Which crystal, of 13 crystals of space group P-3m1 that contain sulfur, reaches a lattice parameter a of 3.25 Å, within 0.04 Å? Candidates are calculated singly with LDA in CP2K 2026.2.

Candidates with their known mean atomic mass:

```
candidate  mean atomic mass (u)
MoTeS                        85
ZrSeS                        67
Mo2TeS3                      69
Al2SeS                       41
Zr4SeC2S                     62
SnPb2Te2S                   137
Sb2S3                        68
Mo2Se3S                      77
In2Se2S                      84
In2S3                        65
TiS2                         37
Bi2SbTe2S                   138
Sn6SeS5                      79
```

Earlier results for crystals of space group P-3m1 that contain sulfur show that those with a higher mean atomic mass mostly have a larger lattice parameter a. This guides the choice of candidate. Starting with MoTeS gives 3.32 Å. Since the value is too high, Mo2Se3S is tried next for its lower mean atomic mass of 77 u. It gives 3.23 Å. This is the crystal that was looked for, so the search ends.